Which of 9 crystals that contain copper has a band gap of 0.71 eV, within 0.07 eV? I calculated the band gap with LDA in VASP 6.6.1, one candidate at a time. The geometries were relaxed beforehand, using HSE06. The table gives the mean atomic mass of each candidate, which I knew beforehand:

```
candidate     structure  mean atomic mass (u)
AlCuO2         P6_3/mmc                 30.63
CuBSe2            I-42d                 58.07
CdCu2GeSe4          I-4                 78.50
GaCd2CuS4         I-42m                 60.79
ZnCu2GeSe4          I-4                 72.62
Sr2ZnCu2S2O2     I4/mmm                 51.54
CaCu2S2           P-3m1                 46.26
AlCu2BS4            I-4                 36.64
GaCdCuS3             Cm                 56.98
```

For crystals that contain copper, earlier results show a clear tendency: a higher mean atomic mass mostly comes with a smaller band gap. I let this guide the choice.

I began with ZnCu2GeSe4 and got 0.00 eV.

The value is too low, so the next candidate has a lower mean atomic mass: GaCdCuS3, at 56.98 u, giving 0.21 eV.

Falling short of the target, I turned to a crystal with a lower mean atomic mass, CaCu2S2 at 46.26 u. It gives 0.99 eV.

By a straight line through the last two points, the target should lie at a mean atomic mass near 50.11 u. I chose Sr2ZnCu2S2O2 (51.54 u) and got 0.67 eV.

That value is what I was looking for, so the search ends with this crystal.